A crystal with a set mean nearest-neighbour distance among crystals of four elements

The task is to find a crystal with a mean nearest-neighbour distance of 2.1713 Å, within 0.0300 Å, among 12 crystals of four elements. Calculations run one by one with PET-OMat-S in UPET 0.3.1.

Each candidate's mean atomic mass is known in advance:

| candidate | mean atomic mass (u) |
|---|---|
| Ti2TaRu4W (P4/mmm) | 108.10 |
| TaFeS2O2 (P2/m) | 55.49 |
| ZrHfSi3Ge (Cm) | 71.10 |
| InCo3NiCu3 (P-6m2) | 67.62 |
| ZrVCr4C4 (C2/m) | 39.82 |
| TaNbCN (R3m) | 74.97 |
| Cu2IrReN6 (R-3) | 58.96 |
| FeAg2SnS4 (Fmm2) | 64.82 |
| Hf2TiCN2 (P3m1) | 74.15 |
| Fe7CoNi5Pd (P4mm) | 60.70 |
| Ca2NbFeO6 (Pmm2) | 32.49 |
| ZnCdSi2O6 (Cm) | 33.00 |

Among crystals of four elements, a higher mean atomic mass mostly goes with a larger mean nearest-neighbour distance. This is known from earlier results. The search uses it to pick candidates.

1. The first candidate is InCo3NiCu3. Its mean nearest-neighbour distance comes out as 2.5169 Å.
2. Too high. So the next pick has a lower mean atomic mass. ZrVCr4C4, with 39.82 u, gives 1.9951 Å.
3. A straight line through the last two results puts the target at a mean atomic mass of about 49.21 u. TaFeS2O2 comes nearest among those left, at 55.49 u. It gives 2.1741 Å.

This is the crystal the search was for. The search ends.